**Effective electron mass screening across crystals of space group C222_1**

Which of these 11 crystals of space group C222_1 reaches an effective electron mass of 0.46 mₑ, to within 0.03 mₑ? Candidates were calculated one by one, PBEsol in VASP. Known band gaps from earlier calculations, per candidate:

```
candidate,band gap (eV)
Ga2CuPSeS,0.340
Na2ZnSiO4,3.158
Na2ZnPbO4,0.820
GaPO4,4.552
AlGaInAs3,0.528
SiCO4,6.438
LaAs3O9,2.977
SiS2,2.523
GeSnF4,3.435
Si4GeSn,0.318
Y3TaO7,3.501
```

Among crystals of space group C222_1, a larger band gap has mostly gone with a larger effective electron mass in earlier results, so the search uses that. Starting with SiS2, the effective electron mass comes out as 0.86 mₑ. Since the value is too high, a smaller band gap is needed. Si4GeSn, with 0.318 eV, gives 0.26 mₑ. Linear estimate from the last two points: band gap about 1.053 eV. Nearest candidate left: Na2ZnPbO4 at 0.820 eV. Result: 0.28 mₑ. Nothing found. Going by the data collected and the rule the search follows, the window for band gap is 0.820 eV to 2.523 eV, and no remaining candidate sits inside it. The nearest value came from Na2ZnPbO4: 0.28 mₑ.